Tuning the density of Nb2W2SeS7 (Pm) by strain along [100] under uniaxial stress

For Nb2W2SeS7 (Pm), the strain along [100] under uniaxial stress is sought that gives a density of 6.63 g/cm³ to within 0.01 g/cm³. Each setting is evaluated with PBE+D3(BJ) in VASP. Runs can be carried out at -3.6, -2.4, -1.2 and 0 %, and at no other settings.

The search begins at 0 %, where the result is 6.48 g/cm³.

Given that stretching a crystal usually lowers its density, and that the present value is too low, the setting -2.4 % follows. Its result is 6.58 g/cm³.

The last two runs, joined by a straight line, point to roughly -3.6 %. Since -3.6 % is the nearest setting available, it is calculated next and gives 6.63 g/cm³.

This lies within the tolerance, and the search ends.